We seek a crystal with a maximum zone-centre phonon frequency without LO shift of 762 cm⁻¹, within 3 cm⁻¹, among 10 crystals of space group Amm2 that contain oxygen. Each candidate is calculated in turn with SevenNet-0+D3(BJ), using SevenNet. Previous calculations have determined the mean nearest-neighbour distance of all candidates. The table gives these results.

| candidate | mean nearest-neighbour distance (Å) |
|---|---|
| SrCaZr2O6 | 2.129 |
| Al4SiSnO10 | 1.833 |
| NbPb2BiO6 | 2.074 |
| KScZr2O6 | 2.113 |
| KLaHf2O6 | 2.193 |
| KLaZr2O6 | 2.200 |
| KLaTi2O6 | 2.081 |
| Bi4BrCl3O4 | 2.577 |
| Sr2ZrPbO6 | 2.193 |
| TaPb2BiO6 | 2.071 |

In crystals of space group Amm2 that contain oxygen, the maximum zone-centre phonon frequency without LO shift and the mean nearest-neighbour distance have mostly varied in opposite directions in earlier results. The search relies on this tendency when choosing candidates.

The calculation begins with Bi4BrCl3O4 and yields 477 cm⁻¹.

The value falls short of the target, so the search moves to a smaller mean nearest-neighbour distance. The next candidate, KLaTi2O6, has 2.081 Å. It yields 708 cm⁻¹.

The target lies above this value. The next crystal should have a smaller mean nearest-neighbour distance, and TaPb2BiO6, at 2.071 Å, is chosen. Its result is 784 cm⁻¹.

Since the result is too high, a candidate with a larger mean nearest-neighbour distance is chosen. NbPb2BiO6 has a mean nearest-neighbour distance of 2.074 Å and gives 758 cm⁻¹.

The search ends without a match. The results so far and the rule that guided the search put the mean nearest-neighbour distance of the wanted crystal between 2.071 Å and 2.074 Å. None of the untried candidates falls in that range. The closest result was that of NbPb2BiO6, at 758 cm⁻¹.